This search targets a minimum direct gap of 2.87 eV (within 0.03 eV) for Sr2SnO4 (I4/mmm), varying the biaxial strain in the (100) plane. All runs use PBEsol in Quantum ESPRESSO. Runs can be performed at -2.4, -1.2, 0, +1.2 and +2.4 %, but not at any intermediate setting.

Starting at 0 %, we obtain 3.20 eV. That is above the target. A second run, at −1.2 %, gives 3.36 eV and shows the direction. Drawing a straight line through the latest two points puts the target near +2.5 %. At +2.4 %, the closest setting, the result is 2.85 eV. This is within the tolerance, so the search ends here after three runs.